### Screening of films with (11-20) faces with respect to ionisation energy

A crystal with an ionisation energy of 3.8 eV, within 0.1 eV, was searched for among 10 films with (11-20) faces. To this end, the ionisation energy was computed with SIESTA 5.4.2, using PBE+D3(BJ), for one candidate at a time. The crystal structures had been relaxed beforehand with r2SCAN.

The band gap of each candidate, as known from earlier calculations, is listed in the following table.

| candidate | crystal structure | film | band gap (eV) |
|---|---|---|---|
| In3AsP2(11-20) | P3m1 | 6.4 Å | 0.7 |
| NaBiS2(11-20) | R-3m | 4.1 Å | 2.3 |
| CaAgAs(11-20) | P6_3/mmc | 8.8 Å | 0.4 |
| CaClF(11-20) | P6_3/mmc | 9.8 Å | 5.3 |
| Al2AsP(11-20) | R3m | 7.9 Å | 1.3 |
| CaSb2O6(11-20) | P-31m | 8.0 Å | 1.8 |
| InB3Sb2P2(11-20) | R3m | 9.3 Å | 0.4 |
| MgZnSe2(11-20) | P3m1 | 10.4 Å | 2.5 |
| CsCd4P3(11-20) | R-3m | 6.5 Å | 0.4 |
| GaAlAs2(11-20) | R3m | 6.1 Å | 0.4 |

The choice of the next candidate was based on earlier results for films with (11-20) faces, according to which a larger band gap is mostly accompanied by a higher ionisation energy.

For MgZnSe2(11-20), the first candidate, the ionisation energy was calculated as 6.0 eV. The result lay above the target. Accordingly, a candidate with a smaller band gap was selected, namely CaAgAs(11-20) (0.4 eV), which gave 3.7 eV. Agreement within the tolerance was thereby obtained, and the search among the crystals was ended after two runs.